This section describes a search for the pressure that brings the mean nearest-neighbour distance of Cu3AsSe3S (R3m) to 2.270 Å, within 0.002 Å. All runs use LDA in VASP 6.6.1. The set of admissible settings is restricted to 0, 1, 2 and 4 GPa.

The search begins at 2 GPa, where the result is 2.261 Å. The present value is too low. As pressure usually brings the atoms closer together, the appropriate next setting is 0 GPa. The calculation at this setting gives 2.278 Å. From the last two points, a linear estimate puts the target at roughly 0.9 GPa. Using 1 GPa, the nearest available setting, the calculation gives 2.269 Å. This is sufficiently close to 2.270 Å, and the search concludes at this point.